For 13 crystals that contain nitrogen, a minimum direct gap of 1.97 eV is sought, within 0.07 eV. One candidate at a time is calculated, using PBE in GPAW. Relaxation of the structures was done beforehand, with rev-vdW-DF2. The mean atomic mass is already known for each candidate. It is listed below.

| candidate | mean atomic mass (u) |
|---|---|
| Ge2IN (Pmn2_1) | 71.54 |
| Ga2B2AsN3 (Pmm2) | 34.75 |
| CuBiNCl (R3m) | 80.50 |
| AlBN2 (P-6m2) | 16.45 |
| GaN (Fmm2) | 41.87 |
| GaB5P3N3 (P-6m2) | 21.56 |
| GaAlN2 (Pmma) | 31.18 |
| Al3InB2N6 (Cm) | 25.12 |
| AuBiNCl (R3m) | 113.85 |
| Ge2BrN (Pmn2_1) | 59.79 |
| MoSiN2F4 (Amm2) | 28.51 |
| MoSiN2Cl4 (Amm2) | 36.73 |
| MoSiBr4N2 (Amm2) | 58.96 |

Among crystals that contain nitrogen, a higher mean atomic mass has mostly been found together with a smaller minimum direct gap. The choice of candidates is guided by this.

A first calculation is made for AlBN2. It gives 2.87 eV. Too high a value is found. Next comes MoSiBr4N2, whose mean atomic mass is higher, at 58.96 u. The result is 1.79 eV. The value is too low. The next candidate, MoSiN2Cl4, has a lower mean atomic mass (36.73 u). For it, 1.86 eV is obtained. The result is too low. A lower mean atomic mass is therefore sought. GaAlN2 is chosen (31.18 u), and it gives 1.99 eV. The target of 1.97 eV is met by this crystal. The search stops here.